We want to find the share of Cd replaced by Hg at which YCd (CsCl type) has a Debye temperature of 238 K, give or take 2 K. To find it, we run PBEsol in VASP. We can only run the calculation at a fixed set of settings, namely 0, 25, 50 and 75 %.

Our first setting is 75 %, and it gives 200 K. So the opening run was at the edge of the range, and it gave too low a value. There is no room to go further out, which means every remaining candidate is on one side. We take 25 % next and get 222 K. We moved in the right direction but fell short, so the next run is further on, at 0 %, giving 239 K. This result is within the tolerance, which ends the search. For exactly 238 K, interpolation between the runs gives a setting of about 1.5 %.

Here are all the runs described above, in the order they were made.

| share replaced (%) | elastic Debye temperature (K) |
|---|---|
| 75 | 200 |
| 25 | 222 |
| 0 | 239 |